Which pressure puts the lattice parameter a of Y3CF5 (P-62m) at 6.43 Å, within 0.01 Å? Calculations with PET-OMAD-S in UPET settle it. Runs are only available at 0, 2, 4 and 6 GPa.

Starting at 0 GPa: 6.49 Å. Since pressure usually shortens the lattice parameters and the value so far is too high, 4 GPa is the next setting to try. It gives 6.39 Å. A straight line through the last two runs reaches the target at about 2.4 GPa. The nearest available setting is 2 GPa, which gives 6.44 Å. That meets the target of 6.43 Å within the tolerance, so no further runs are needed.